The mean nearest-neighbour distance of AgAuPd6Sn4 (P-3m1) is to be brought to 2.707 Å, within 0.002 Å. The required pressure is found by runs with r2SCAN, done in VASP 6.6.1. The runs are limited to 0, 1.5, 3 and 6 GPa.

The first run is made at 0 GPa. It gives 2.723 Å. 1.5 GPa is chosen next. The reason is that the current value is too high and pressure usually brings the atoms closer together. The run at 1.5 GPa gives 2.714 Å.

A straight line through the last two results points to about 2.7 GPa. The closest available setting, 3 GPa, gives 2.706 Å. With this, the tolerance is met after three runs. No further runs are made.